Crystals that contain nickel: search by effective electron mass

Target: effective electron mass = 1.06 mₑ ± 0.07 mₑ. Candidates: 10 crystals that contain nickel. Method: r2SCAN in VASP 6.6.1, one candidate per run. The minimum direct gap of each candidate is known from earlier calculations and is listed below.

| candidate | minimum direct gap (eV) |
|---|---|
| NiF2 (P4_2/mnm) | 3.0 |
| KNiPS4 (P4_2/mnm) | 1.2 |
| Hf4NiPt3Ge4 (R3m) | 1.5 |
| Zr2NiPtGe2 (P-4m2) | 0.8 |
| YNbNi2Sn2 (R3m) | 0.9 |
| TiNiSi (half-Heusler) | 1.5 |
| Ti4NiPt3Ge4 (R3m) | 1.3 |
| Na2NiO2 (Immm) | 1.7 |
| NiP2 (C2/c) | 0.6 |
| LuNiP (half-Heusler) | 1.3 |

The choice is guided by earlier results for crystals that contain nickel, in which a larger minimum direct gap was mostly accompanied by a larger effective electron mass.

Starting with Ti4NiPt3Ge4, the calculated effective electron mass is 2.24 mₑ. The value is above the target, which calls for a smaller minimum direct gap. NiP2, at 0.6 eV, gives 0.19 mₑ. A linear estimate gives about 0.9 eV for the minimum direct gap required. Among the candidates not yet calculated, YNbNi2Sn2 is closest at 0.9 eV. Its result is 0.52 mₑ. The result falls short of the target. The next candidate has a larger minimum direct gap: KNiPS4 (1.2 eV), giving 1.04 mₑ. This crystal is the one sought, and the search ends after four runs.